**Band gap of films that contain scandium: selection of a candidate**

The aim is to find which of 10 films that contain scandium has a band gap of 0.7 eV, within 0.1 eV. The band gap is calculated for one candidate at a time with PBEsol in VASP 6.6.1.

The table below lists the mean nearest-neighbour distance of each candidate, taken from earlier calculations.

\begin{tabular}{lrrr}
\hline
candidate & crystal structure & film & mean nearest-neighbour distance (Å) \\
\hline
CuScO2(10-10) & R-3m & 4.6 Å & 1.88 \\
ScN(001) & rock salt & 13.5 Å & 2.20 \\
ScGa2InO6(10-10) & P-3m1 & 11.5 Å & 1.96 \\
ScZn2Ag3(110) & – & 7 Å, Zn at the surface & 2.72 \\
ScGaO3(001) & Pnma & 5.0 Å & 1.93 \\
ScZnAlO4(11-20) & R3m & 6.4 Å & 1.88 \\
Sc2GeTe3Se(010) & Imm2 & 8.7 Å & 2.69 \\
MgSc6Al3Ag2(110) & – & 7 Å, Ag at the surface & 2.88 \\
Sc3Ga2N5(110) & I4/mmm & 8.8 Å & 2.12 \\
Sc2GaInN4(110) & P4/mmm & 9.0 Å & 2.14 \\
\hline
\end{tabular}

For films that contain scandium, earlier results indicate that the band gap is mostly smaller when the mean nearest-neighbour distance is larger. This rule guided the next choice.

1. The search begins with ScZnAlO4(11-20), which gives 3.2 eV.
2. Because the result is too high, Sc2GeTe3Se(010) is calculated next, as its mean nearest-neighbour distance of 2.69 Å is larger. It gives 0.2 eV.
3. The result is too low, so a crystal with a smaller mean nearest-neighbour distance is chosen next: ScN(001), with 2.20 Å. It gives 0.0 eV.
4. This result for ScN(001) does not follow the rule of thumb, as it is further from the target. Other factors besides mean nearest-neighbour distance must matter. Because the result is too low, ScGa2InO6(10-10) is calculated next, as its mean nearest-neighbour distance of 1.96 Å is smaller. It gives 1.9 eV.
5. A straight line through the last two results puts the target at a mean nearest-neighbour distance of about 2.11 Å. Of the candidates left, Sc3Ga2N5(110) comes nearest, with 2.12 Å, and it gives 0.7 eV.

Since the result agrees with 0.7 eV, this crystal is the one that was looked for.